### Which strain along [11-20] under uniaxial stress brings AlGaPN (P3m1) to the wanted transverse strain

To find the strain along [11-20] under uniaxial stress at which the transverse strain of AlGaPN (P3m1) comes to −0.533 % (within 0.060 %), I did a series of PET-OMat-S calculations with UPET 0.3.1. For the setting itself, the options are limited to -2.4, -1.2, +1.2 and +2.4 %.

I started at −2.4 %, which gave 0.592 %.

With the current value too high, and given that a crystal that is stretched in one direction usually shrinks across it, the sensible next step was −1.2 %. It produced 0.295 %.

The last two runs, joined by a straight line, point to roughly +2.1 %. I used +2.4 %, the closest available, and it gave −0.558 %.

That was close enough, so the search ended after three runs.